**Steering the band gap of BaSrHf2O6 (P4/mmm) with the pressure**

At what pressure does the band gap of BaSrHf2O6 (P4/mmm) reach 4.294 eV, within 0.006 eV? Calculations with r2SCAN in VASP 6.6.1 answer the question. Runs were possible at a fixed set of values, namely 0, 3, 6 and 9 GPa.

At 0 GPa, the first calculation yields 4.248 eV.

The first result, from an end of the range, was too low. All remaining settings lie on one side of it. The next choice is 6 GPa. That run returns 4.312 eV.

By a linear estimate, the target lies near 4.3 GPa. The next run uses the closest setting, 3 GPa. It returns 4.282 eV.

The two neighbouring settings 3 GPa and 6 GPa enclose the target of 4.294 eV. Yet neither result lands within the tolerance. There is no setting in between to try. The best available is 3 GPa, at 4.282 eV. A linear estimate places the target near 4.2 GPa.